This part asks at which strain along [0001] under uniaxial stress the density of AlBAsN (R3m) comes to 4.311 g/cm³, with a tolerance of 0.006 g/cm³. To answer this, calculations were run with PBEsol in ABINIT. No settings other than -3, -2, -1 and 0 % can be used in the calculations.

Starting at 0 %, the calculated value is 4.260 g/cm³. The current result is too low. From physics it is known that stretching a crystal usually lowers its density. Following this, the next run used −2 % and gave 4.324 g/cm³.

The results at −2 % and 0 % are on either side of the target. The next run is therefore at −1 %, between them, and gives 4.292 g/cm³. In the end, no setting meets the tolerance. The target of 4.311 g/cm³ is bracketed by the neighbouring settings −2 % and −1 %, of which −2 % is closer, giving 4.324 g/cm³. If the result changes linearly between them, the target would be reached at about −1.6 %.